## Finding the biaxial strain in the (100) plane at which NbAs (I4_1md) attains a chosen strain normal to the plane

This section concerns the biaxial strain in the (100) plane needed for the strain normal to the plane of NbAs (I4_1md) to reach 1.0 %, within a tolerance of 0.2 %. I ran HISS+SOC calculations in the unnamed code at successive settings. Calculations can be carried out only at the following settings: -2.4, -1.2, +1.2 and +2.4 %.

I started the search at +2.4 %, which gave -2.1 %. The value obtained so far was too low. Since a crystal that is stretched in a plane usually gets thinner across it, I chose +1.2 % as the next setting, which gave -0.9 %. A linear estimate from the last two runs places the target near -0.7 %. I therefore ran at -1.2 %, the closest setting available, and obtained 1.0 %. With this value inside the tolerance, I stopped the search after three runs in total.